The search covers 8 crystals that contain silicon and looks for a formation energy of -0.88 eV/atom ± 0.10 eV/atom. Each candidate gets its own LAK calculation in VASP 6.6.1. Earlier calculations give the volume per atom of each candidate:

```
candidate   structure  volume per atom (Å³)
LaRu2Si2       I4/mmm                 18.32
Ni2RuSi6        P-3m1                 13.83
Si2Sn            Imm2                 25.38
WSiGe            F222                 14.39
HfSiGeSnO8       Imm2                 10.60
Ta2Si3Ge         Amm2                 15.18
ThSiO4       I4_1/amd                 13.69
W2Mo2Si7Ge       P4mm                 13.75
```

For crystals that contain silicon, earlier results link a larger volume per atom to a higher formation energy in most cases. The search uses this to pick candidates.

For Si2Sn, the first candidate, the calculation gives 0.16 eV/atom. That is too high, so the next candidate has a smaller volume per atom: LaRu2Si2, at 18.32 Å³. It gives -0.94 eV/atom. That is within the tolerance, so this crystal is the one sought. The search stops here.